It is to be found which of 13 crystals that contain carbon reaches a maximum atomic spin moment of 0.9 μB to within 0.1 μB. For this, PBEsol calculations in Quantum ESPRESSO 7.5 are run on one candidate at a time. Relaxation of the crystal structures was carried out earlier with PBE. For each candidate, the density of states near the Fermi level has been determined in earlier calculations. These values are collected in the table below.

| candidate | DOS within 0.2 eV of the Fermi level (states/eV per atom) |
|---|---|
| LaMn2Ge2C (P4/mmm) | 0.70 |
| HfVC (P3m1) | 1.08 |
| HfCrWC3 (P3m1) | 0.36 |
| Mn3GeC (Pm-3m) | 0.69 |
| YMn2Ge2C (P4/mmm) | 0.68 |
| La3V3Tl2C2 (P-4m2) | 0.82 |
| RuBC (P-6m2) | 0.86 |
| CoBC (P-6m2) | 1.03 |
| MnBC (P-6m2) | 0.31 |
| Sc3V3Tl2C2 (P-4m2) | 0.59 |
| LiNi3C (Pm-3m) | 0.87 |
| HfCr2CN2 (P3m1) | 0.55 |
| Mn6Ga2CN (P4/mmm) | 0.76 |

Among crystals that contain carbon, a higher density of states near the Fermi level has mostly been found together with a smaller maximum atomic spin moment in earlier results. The choice of the next candidate is guided by this.

1. A first calculation was made for LiNi3C, giving 0.2 μB.
2. Since the result was too low, Mn3GeC was chosen next for its lower density of states near the Fermi level of 0.69 states/eV per atom. A value of 0.9 μB was obtained.

The result matches the target, 0.9 μB, and this crystal is accepted. The search is completed after two runs.